Finding the right pressure for a chosen lattice parameter a in AlBAsN (P-6m2)

At which pressure does the lattice parameter a of AlBAsN (P-6m2) reach 3.2393 Å, to within 0.0010 Å? Calculations with PBE+D3(BJ) in VASP 6.6.1 can answer that. Here the choice is restricted: a run can be set up at 0, 1.5, 3 and 4.5 GPa, but nowhere else.

To begin with, a calculation at 0 GPa yields 3.2534 Å. It is well established that pressure usually shortens the lattice parameters. Given that the current value is too high, 1.5 GPa is the natural next choice, and it yields 3.2458 Å. A linear estimate puts the target at about 2.8 GPa. With 3 GPa as the closest available setting, the calculation returns 3.2390 Å. That meets the target within the tolerance, so no further runs are needed.